So we have 11 crystals of three elements to pick from. Target elastic constant C33: 550 GPa, tolerance 20 GPa. Calculations are PBEsol in VASP, one crystal at a time. We already know the volume per atom of each candidate from earlier calculations. Here they are.

| candidate | structure | volume per atom (Å³) |
|---|---|---|
| HfNiGe | P6_3mc | 15.18 |
| TaAl2Ru3 | P4/mmm | 14.03 |
| InAuSb2 | P3m1 | 30.99 |
| Ba3SeS2 | P-6m2 | 32.73 |
| AlIr2W | P4/mmm | 14.06 |
| Zr2CO | P4/mmm | 12.21 |
| TiNbSi | P-62m | 15.50 |
| RbClO3 | R3m | 17.27 |
| TiAlAg | P6_3/mmc | 16.14 |
| GeCO4 | I-4 | 11.03 |
| K2PtCl4 | P4/mmm | 28.52 |

Earlier results on crystals of three elements tell us something. Volumes per atom and elastic constants C33 mostly move in opposite directions there. A larger volume per atom points to a lower elastic constant C33. That guides the search.

For HfNiGe, the elastic constant C33 is 248 GPa. That's our starting point. Below target. Next is Zr2CO, whose volume per atom is smaller, at 12.21 Å³. We get 544 GPa. So this is the crystal we were looking for.